### Crystals of space group P4/nbm: selection by lattice parameter a

Which of 11 crystals of space group P4/nbm has a lattice parameter a of 5.20 Å, within 0.07 Å? The lattice parameter a is calculated for one candidate at a time with PBE in VASP.

The following table gives the known mean atomic mass of every candidate.

| candidate | mean atomic mass (u) |
|---|---|
| NiBi4 | 179 |
| Dy2Al12Ni | 47 |
| PbCO4 | 47 |
| Pr2Ga12Ni | 78 |
| PtSi4 | 61 |
| Tb2Ga12Ni | 81 |
| ZrNbO4 | 41 |
| GeCO4 | 25 |
| SiCO4 | 17 |
| PtBi4 | 206 |
| SnCO4 | 32 |

Earlier results for crystals of space group P4/nbm show that those with a higher mean atomic mass mostly have a larger lattice parameter a. This guides the choice of candidate.

The first candidate is GeCO4, with a lattice parameter a of 4.96 Å.

With the result below the target, Dy2Al12Ni follows, having a mean atomic mass of 47 u, which is higher. Its result is 5.89 Å.

The straight line through the two most recent results meets the target at a mean atomic mass of about 31 u. Nearest of the rest is SnCO4, at 32 u, with a result of 5.12 Å.

A linear estimate from the last two results places the target near a mean atomic mass of 34 u. The closest remaining candidate is ZrNbO4, at 41 u, which yields 5.16 Å.

As the value meets the target of 5.20 Å within the tolerance, the search ends with this crystal.